The target is a uniaxial stress of 2.974 GPa for BaSrZr2O6 (Amm2), within 0.300 GPa. To find the strain along [010] under uniaxial stress that gives it, runs with MACE-MPA-0 in MACE were made. For this search, the permitted settings are -1.5, -0.75, +0.75 and +1.5 % and no others.

The search begins at -0.75 %, which gives -1.528 GPa.

So far the value is too low. Since more stretching needs more tensile stress, the next setting lies on the side that corrects this, and +1.5 % gives 2.954 GPa.

Since the result falls within the tolerance of the target, the search ends.